We have 10 crystals that contain magnesium, and we want to find one with a longitudinal speed of sound of 4.504 km/s, within 0.200 km/s. The longitudinal speed of sound is calculated with MACE-MPA-0 in MACE 0.3.16, one candidate at a time.

The following table gives the mean atomic mass of each candidate. These values are known before the search begins.

| candidate | structure | mean atomic mass (u) |
|---|---|---|
| LiMgPtSn | F-43m | 86.3 |
| Mg2ZnCdSe4 | I-42m | 67.8 |
| BaMgGa | P4/nmm | 77.1 |
| MgTiO3 | C2/c | 24.0 |
| Mg2Cd2SeS3 | Amm2 | 56.1 |
| MgNiO2 | Fd-3m | 28.7 |
| MgGeN2 | I-42d | 31.2 |
| Mg3Sn3Se2S4 | P2/m | 59.6 |
| BaSrMg4Bi4 | P-3m1 | 115.8 |
| Mg2CdHg3O6 | C2/m | 71.6 |

When we choose among the candidates, a pattern from earlier results helps. In crystals that contain magnesium, those with a higher mean atomic mass mostly have a lower longitudinal speed of sound.

We start with MgNiO2, whose longitudinal speed of sound comes out as 7.882 km/s. The result is above the target. Moving to a higher mean atomic mass leads to LiMgPtSn, whose mean atomic mass is 86.3 u. The calculation gives 3.923 km/s. The last two results define a straight line, and that line meets the target at a mean atomic mass of about 77.8 u. Of the remaining candidates, BaMgGa, with 77.1 u, is the best match. It gives 3.239 km/s. With BaMgGa, the value went the wrong way, even though the rule of thumb suggested otherwise. This shows that the mean atomic mass alone does not decide the result. The search goes on. Since the value is too low, a crystal with a lower mean atomic mass is chosen next. This is Mg2Cd2SeS3, with 56.1 u, and it gives 4.401 km/s. This falls within the tolerance, so the search is complete after four runs, and this crystal is our answer.